**Pressure as a means of setting the volume per atom of Cu3SbP (P-6m2)**

The aim is to identify the pressure for which Cu3SbP (P-6m2) exhibits a volume per atom of 16.2 Å³ within 0.1 Å³. The calculations employ PBEsol as implemented in VASP. Runs could be performed exclusively at 0, 5, 10 and 15 GPa, and no intermediate settings were considered.

The first run, at 0 GPa, gives 18.4 Å³. The value obtained so far is too high. Since pressure lowers the volume per atom, the next run used 10 GPa, which gave 16.7 Å³. The straight line through the preceding two runs meets the target at roughly 12.9 GPa. At the nearest available setting, 15 GPa, the result is 16.2 Å³. The value thus meets the target of 16.2 Å³ within the stated tolerance, and the search ends here after three runs.